Using MACE-MPA-0 in MACE 0.3.16, I searched for the biaxial strain in the (100) plane at which Zn3Se2S (Cmc2_1) has a density of 4.882 g/cm³, to within 0.010 g/cm³. The available runs cover -4.5, -3, -1.5 and 0 % and nothing in between.

The run at -4.5 % comes out at 4.958 g/cm³.

At this point the value was too high, and it is known that stretching a crystal usually lowers its density. Following that, I tried -3 %, which gave 4.886 g/cm³.

This lies close enough to the target of 4.882 g/cm³, and I stopped after two runs.